Using VASP and PBEsol, the elastic constant C44 of 8 crystals that contain aluminium is calculated one candidate at a time until a value of 72.7 GPa within 3.0 GPa is found.

Earlier calculations give the volume per atom of every candidate, as listed in the following table.

<table>
<tr><th>candidate</th><th>structure</th><th>volume per atom (Å³)</th></tr>
<tr><td>ZnAl2Se4</td><td>I-4</td><td>23.572</td></tr>
<tr><td>Al5Sb3As2</td><td>I-4m2</td><td>26.651</td></tr>
<tr><td>YAl2InN4</td><td>P-42m</td><td>13.287</td></tr>
<tr><td>Al3InAs2N2</td><td>P-4m2</td><td>16.417</td></tr>
<tr><td>AlGaB2N4</td><td>R3m</td><td>8.359</td></tr>
<tr><td>ScAl2InS6</td><td>R3</td><td>19.113</td></tr>
<tr><td>LuYAl2O6</td><td>R3</td><td>11.126</td></tr>
<tr><td>LuAlO3</td><td>R3m</td><td>11.318</td></tr>
</table>

For crystals that contain aluminium, earlier results indicate that the elastic constant C44 is mostly lower where the volume per atom is larger. Candidates are chosen accordingly.

The elastic constant C44 of LuAlO3, taken first, comes out as 120.5 GPa.

A larger volume per atom is sought because the last value is too high. The candidate ScAl2InS6 (19.113 Å³) is taken and gives 39.4 GPa.

A straight-line estimate through the last two results gives a volume per atom of about 15.912 Å³. The nearest remaining candidate, Al3InAs2N2 at 16.417 Å³, yields 44.3 GPa.

A smaller volume per atom is sought because the last value is too low. The candidate YAl2InN4 (13.287 Å³) is taken and gives 63.5 GPa.

No crystal was found. The volume per atom sought was narrowed to the range from 11.318 Å³ to 13.287 Å³ by the results and the guiding rule, and no untried candidate falls within it. The closest value, 63.5 GPa, was recorded for YAl2InN4.